The density of ScZrNi3Ru3 (P-4m2) depends on the pressure. Which pressure gives 9.539 g/cm³, within 0.020 g/cm³? PET-MAD-S 1.6 calculations in UPET are used to find out. Runs are available only at 0, 2.5, 5 and 7.5 GPa.

At 0 GPa, the first run gives 9.165 g/cm³.
The value so far is too low. Since pressure raises the density, the next setting is 2.5 GPa. It gives 9.293 g/cm³.
By a straight line through the last two results, the target lies near 7.3 GPa. So the next run is at 7.5 GPa. It gives 9.534 g/cm³.
This meets the target. At 7.5 GPa the value is 9.534 g/cm³. The search took three runs.